The task is to find the strain along [100] under uniaxial stress at which CaZn2Cu3 (Cmmm) has a mean nearest-neighbour distance of 2.582 Å, to within 0.001 Å. The mean nearest-neighbour distance is calculated with r2SCAN in GPAW. The available settings are -3, -1.5, 0, +1.5 and +3 %, and no other values can be run.

A first run is made at 0 %, and it gives 2.595 Å.
Since the result is too high and one point alone does not give a direction, a second run follows at +3 %. The result is 2.582 Å.
This meets the target of 2.582 Å within the tolerance, and the search ends.